Which of 10 crystals that contain germanium has a band gap of 1.9 eV, within 0.1 eV? We calculated the band gap for one candidate at a time with r2SCAN in GPAW 26.7.0.

The table lists the known mean atomic mass of every candidate.

| candidate | structure | mean atomic mass (u) |
|---|---|---|
| Si5Ge7 | R3 | 54.1 |
| Zn3Ni3Ge2 | Pmm2 | 64.7 |
| ScGe3H3S6 | R3m | 35.2 |
| MgGeAsP | P-4 | 50.7 |
| WGe2 | I4/mmm | 109.7 |
| Ta2W2Si7Ge | Imm2 | 83.2 |
| ScTaGe2O6 | Fm-3m | 46.7 |
| GeO2 | P6_422 | 34.9 |
| Ge6SeS5 | P2/m | 56.3 |
| Ca2GeO4 | Pbam | 31.0 |

Earlier results for crystals that contain germanium suggest that the band gap is mostly smaller where the mean atomic mass is higher, and the search uses this as a guide.

1. First up is GeO2: its band gap comes out at 3.8 eV.
2. The value is too high, so the next candidate, Zn3Ni3Ge2, has a higher mean atomic mass (64.7 u). It yields 0.0 eV.
3. A straight line through the last two results puts the target at a mean atomic mass of about 49.8 u. Of those left, MgGeAsP comes nearest (50.7 u), and it gives 1.6 eV.
4. The last two results, taken on a straight line, point to a mean atomic mass near 48.1 u. Next is ScTaGe2O6, closest at 46.7 u. It gives 1.9 eV.

This meets the target of 1.9 eV, so it is the crystal in question.